Search for a specified mean nearest-neighbour distance among crystals of space group I-4

The task is to identify which of 8 crystals of space group I-4 has a mean nearest-neighbour distance of 2.09 Å, within 0.02 Å. The mean nearest-neighbour distance is calculated for one candidate at a time with PET-MAD-S 1.6+D3(BJ) in UPET 0.3.1.

Known values of the mean atomic mass for the candidates are as follows.

| candidate | mean atomic mass (u) |
|---|---|
| ZnAlBiS4 | 61.4 |
| ZnBeGaCuS4 | 42.0 |
| AlGa4P5 | 46.1 |
| BaLiAgGeSe4 | 80.1 |
| ZnAlBS4 | 33.1 |
| GeSnTe4 | 117.0 |
| AlGa4As5 | 68.0 |
| GaAsS4 | 45.5 |

Previous results for crystals of space group I-4 suggest that a higher mean atomic mass is mostly accompanied by a larger mean nearest-neighbour distance. The next candidate is chosen on this basis.

The initial candidate is AlGa4As5, which gives 2.44 Å. To lower the result, the next crystal has a lower mean atomic mass: ZnAlBS4, at 33.1 u. Its calculation gives 2.03 Å. A straight line through the last two results puts the target at a mean atomic mass of about 38.2 u. Of the remaining candidates, ZnBeGaCuS4 comes nearest (42.0 u), and it gives 2.18 Å. Outcome: the target of 2.09 Å was not reached. Taken together with the guiding rule, the results so far place the wanted mean atomic mass between 33.1 u and 42.0 u. No candidate not yet tried has a value in that interval, and the search has accordingly been stopped. The closest value obtained was 2.03 Å, for ZnAlBS4.